### Search for the pressure at which MgZrTiO5 (Cmc2_1) reaches a set volume per atom

At which pressure does the volume per atom of MgZrTiO5 (Cmc2_1) come to 12.2 Å³, within 0.1 Å³? I settle this with rigid-ion Morse calculations in LAMMPS. The set of settings I can compute is fixed to 0, 2, 4 and 8 GPa, and no other setting can be checked.

I begin with a run at 0 GPa and obtain 12.7 Å³.
The result so far is too high. Since pressure lowers the volume per atom, I move to 4 GPa, which gives 12.4 Å³.
A straight line through the last two runs reaches the target at about 6.7 GPa. The nearest available setting is 8 GPa, which gives 12.2 Å³.
This is within the tolerance, so I stop here.